**Which strain along [100] under uniaxial stress gives Si2Ge3SnN8 (Pm) the wanted band gap**

The question is at which strain along [100] under uniaxial stress the band gap of Si2Ge3SnN8 (Pm) reaches 3.444 eV, within 0.009 eV. I answered it with mBJ calculations in VASP. Structure relaxation was done earlier, with PBEsol. Runs are possible only at 0, +0.8, +1.6 and +2.4 %.

At 0 %, the first run gives 3.490 eV. With the first run at the limit of the range giving a value that was too high, every remaining setting lies on one side of it. Next in line was +0.8 %, which gave 3.443 eV.

That is within the tolerance of the target, so the search ends here. Exactly 3.444 eV would correspond to about +0.783 %, by interpolation between the runs.